## Selecting from crystals that contain chlorine by their minimum direct gaps

The search concerns 10 crystals that contain chlorine, and the goal is a minimum direct gap of 7.08 eV, within 0.20 eV. With GLLB-SC in GPAW, the candidates are calculated one at a time. The structures used here are those obtained from a preceding relaxation with PBE+D3(BJ).

The following table gives the mean atomic mass, known already, for all candidates.

| candidate | mean atomic mass (u) |
|---|---|
| CuBiSbCl (P3m1) | 107 |
| Bi2Te2ICl (P3m1) | 139 |
| Sb2Te2ICl (P3m1) | 110 |
| GaTeCl (Pnnm) | 78 |
| MgCdCl4 (C2/m) | 46 |
| MgZnCl4 (C2/m) | 39 |
| ZnCdCl4 (C2/m) | 53 |
| ZrNCl (Pmmn) | 47 |
| SiGeAs2Cl2 (C2) | 54 |
| Cd2BrCl3 (P3m1) | 69 |

Among crystals that contain chlorine, a higher mean atomic mass has mostly gone together with a smaller minimum direct gap in earlier results, and the search makes use of this.

The search starts with Sb2Te2ICl. Its minimum direct gap is 1.14 eV.

Since the value falls short of the target, the search moves to MgCdCl4, whose mean atomic mass of 46 u is lower. Its result is 6.56 eV.

The linear estimate from the last two results is a mean atomic mass of about 40 u. Closest to this among those left is MgZnCl4 at 39 u, giving 7.10 eV.

With this result inside the tolerance, the search among the crystals stops here.